For AlN (wurtzite), the biaxial strain in the (11-20) plane is sought that brings the band gap to 4.240 eV, within 0.006 eV, using PBEsol calculations in VASP 6.6.1. Calculations are available only at -2.4, -1.6, -0.8 and 0 %.

A first calculation at -1.6 % returns 4.207 eV. The value lies below the target. With one point the direction is unknown, so a second run follows at 0 %, giving 4.112 eV. A straight line through the two latest results meets the target near -2.16 %, so the next run uses -2.4 % and gives 4.236 eV. The result lies close enough to 4.240 eV, within the tolerance, and the search is complete.